Among 8 crystals that contain silicon, we search for one with a minimum direct gap of 2.865 eV within 0.100 eV, calculating each candidate separately with mBJ in VASP. Structural relaxation was not part of these runs: it had been done before with PBEsol.

The mean atomic mass of each candidate is already known and listed below.

| candidate | mean atomic mass (u) |
|---|---|
| SiSn3O8 (P2/m) | 43 |
| In2Si2O7 (C2/m) | 36 |
| HfTiSi2O8 (I-4m2) | 34 |
| SiSn (Imm2) | 73 |
| HfSi2GeO8 (I-4m2) | 36 |
| Al2SiO5 (Pnma) | 20 |
| Ti3SiO8 (P2/m) | 25 |
| Mg2SiSnN4 (I-4) | 31 |

Earlier results for crystals that contain silicon show that those with a higher mean atomic mass mostly have a smaller minimum direct gap. This guides the choice of the next candidate.

A first calculation on Al2SiO5 returns 7.192 eV. To bring the value down, SiSn3O8 is calculated (mean atomic mass 43 u, higher): 2.930 eV. With this crystal the search ends after two runs.